The strain along [1-100] under uniaxial stress that gives PtTe (R-3m) a chosen volume per atom

Runs with PBE+D3(BJ) in VASP determine the strain along [1-100] under uniaxial stress at which PtTe (R-3m) has a volume per atom of 22.358 Å³, within 0.006 Å³. Only the settings 0, +1, +2 and +3 % are available for this search.

The initial setting is 0 %, and the result is 22.317 Å³. The current value is too low. It is known that stretching a crystal usually gives it more volume. This points the search to +1 %, and the run there gives 22.358 Å³. This meets the target of 22.358 Å³ within the tolerance, so no further run follows.